**A search over pressure for a chosen density of SrZrAl2O6 (R32)**

The aim was to find the pressure at which the density of SrZrAl2O6 (R32) reached 5.32 g/cm³, within 0.02 g/cm³. This was done with rigid-ion Morse calculations in LAMMPS 22 Jul 2025. Only the settings 0, 4, 8, 12 and 16 GPa were available for the runs.

Starting at 16 GPa, the first result was 5.63 g/cm³. Because pressure raises the density, and the value obtained so far was too high, the appropriate next setting was 8 GPa. It gave 5.46 g/cm³. A linear estimate from the last two runs put the target at about 1.4 GPa, so the next run was made at the nearest available setting, 0 GPa. It gave 5.25 g/cm³. Drawing a straight line through the last two results placed the target near 2.7 GPa. The closest setting available was 4 GPa, and it gave 5.36 g/cm³. For 0 GPa and 4 GPa, two neighbouring settings, the results enclosed the target of 5.32 g/cm³ without either coming within the tolerance. I therefore recorded 4 GPa as the closest, with 5.36 g/cm³. Along a straight line between the two results, the target was reached at about 2.5 GPa.